## How the biaxial strain in the (0001) plane must be set to reach the wanted mean nearest-neighbour distance in Mn2CoNiGe2 (P-6m2)

Task: determine the biaxial strain in the (0001) plane for which the mean nearest-neighbour distance of Mn2CoNiGe2 (P-6m2) equals 2.3737 Å to within 0.0008 Å, using PBEsol calculations in VASP. Only -1.5, -1, -0.5 and 0 % may be used as settings for the runs.

At 0 % the result is 2.3897 Å. So far the result is too high, and stretching a crystal usually moves its atoms apart. This points to -0.5 %, where we obtain 2.3844 Å. A straight line through the two latest results meets the target near -1.51 %, so the next run is at -1.5 %: 2.3739 Å. This meets the target: at -1.5 % the value is 2.3739 Å, against 2.3737 Å, after three runs.